### Selecting a crystal from crystals of three elements by its minimum direct gap

This search looks among 10 crystals of three elements for one whose minimum direct gap is 1.2 eV within 0.1 eV, calculating candidates one by one with LDA in CP2K. All structures had previously been relaxed with PBE, a different method from the one used for the properties. For each candidate, the mean atomic mass is already available, as shown in the following table.

| candidate | structure | mean atomic mass (u) |
|---|---|---|
| AlGa2P3 | P3m1 | 43 |
| GaSbO4 | P3_121 | 43 |
| ScAlO3 | R32 | 24 |
| MgSn2O3 | P2_1/m | 52 |
| Al2GaN3 | P3m1 | 28 |
| Na4H3F | P4/mmm | 14 |
| Al2AsP | P-4m2 | 40 |
| Cu3AgO2 | R-3m | 55 |
| La2SO6 | C2/c | 45 |
| Mg5ZnO6 | C2/m | 24 |

Since earlier results for crystals of three elements show a higher mean atomic mass mostly accompanying a smaller minimum direct gap, the search among them relied on this tendency.

The first calculation, for GaSbO4, yields 2.1 eV. The value exceeds the target, so the next candidate has a higher mean atomic mass. This is MgSn2O3, with 52 u, and it gives 1.2 eV. This is the crystal that was sought, and the search ends here.